# Biaxial strain in the (0001) plane as a control on the in-plane stress of GeSnSeS (R3m)

Using PBEsol in the unnamed code, we searched for the biaxial strain in the (0001) plane giving an in-plane stress of 1.71 GPa for GeSnSeS (R3m), to within 0.20 GPa. Only the settings -2, -1, +1 and +2 % were accessible to the calculations.

At +1 %, the first result was 0.85 GPa. +2 % came next and gave 1.71 GPa. It was chosen because the value had been too low and more stretching needs more tensile stress. The value was within the tolerance, which ended the search.